This memo covers a search through 9 films that contain nickel for a maximum atomic spin moment of 2.73 μB, with a tolerance of 0.10 μB. I run PBEsol calculations in VASP on one candidate at a time.

From earlier calculations I already have the density of states near the Fermi level of every candidate. They are listed here.

| candidate | crystal structure | film | DOS within 0.2 eV of the Fermi level (states/eV per atom) |
|---|---|---|---|
| FeNiPt2(110) | Pmmm | 8.6 Å | 1.111 |
| FeCo2Ni2(100) | C2/m | 10.6 Å | 1.177 |
| NiCu2Pt(010) | Cm | 5.3 Å | 1.051 |
| FeNi(100) | C2/m | 16.2 Å | 0.969 |
| Co2NiPt3(100) | C2/m | 19.6 Å | 1.210 |
| Co2NiPd(110) | Pmmm | 8.3 Å | 1.223 |
| NiCu(110) | C2/m | 9.5 Å | 1.172 |
| MnFeNiPd(110) | Pmm2 | 4.3 Å | 0.936 |
| FeNi4Pt(110) | – | 8 Å, Fe at the surface | 1.157 |

Earlier results for films that contain nickel show that those with a higher density of states near the Fermi level mostly have a smaller maximum atomic spin moment. This relation guides the choice among the candidates.

First run: MnFeNiPd(110), giving 3.78 μB. The value lies above the target, which points to a higher density of states near the Fermi level. The next candidate is NiCu2Pt(010), with 1.051 states/eV per atom, and it yields 0.65 μB. From the last two runs, a straight line reaches the target at a density of states near the Fermi level of about 0.975 states/eV per atom. I took FeNi(100) (0.969 states/eV per atom), the nearest one left, and got 2.76 μB. This crystal meets the criterion, so I stopped after three runs.